For YS (rock salt), we look for the share of Y replaced by Sc that gives a mean nearest-neighbour distance of 2.57 Å (within 0.01 Å). Calculations with PBEsol in Quantum ESPRESSO will tell us. The available settings are 0, 25, 50, 75 and 100 %. No values in between can be computed here.

The first run is at 25 %. It gives 2.70 Å. We are too high, and one point says nothing about the slope. Next we run at 50 %, and get 2.66 Å.

We are closer, yet not there. Going further, to 100 %, we get 2.57 Å. This is close enough to the target of 2.57 Å. We stop here.